To find the strain along [001] under uniaxial stress at which HfO2 (P4_2/nmc) has a volume per atom of 11.303 Å³ (within 0.020 Å³), I ran a series of PET-OMat-S calculations in UPET. It should be said that the calculations are restricted to -2, -1, 0, +1 and +2 %.

At 0 %, the calculation gives 11.249 Å³. At this point the result is too low. It is known that stretching a crystal usually gives it more volume, so the search moves to +2 %. This gives 11.435 Å³. A straight line through the last two runs reaches the target at about +0.6 %. The nearest available setting is +1 %, which gave 11.342 Å³. This concludes the search without success. The results for 0 % and +1 % lie on either side of the target of 11.303 Å³, and no setting exists between them, but both miss the tolerance. Closest is +1 %, which gives 11.342 Å³. Linear interpolation puts the target at approximately +0.6 %.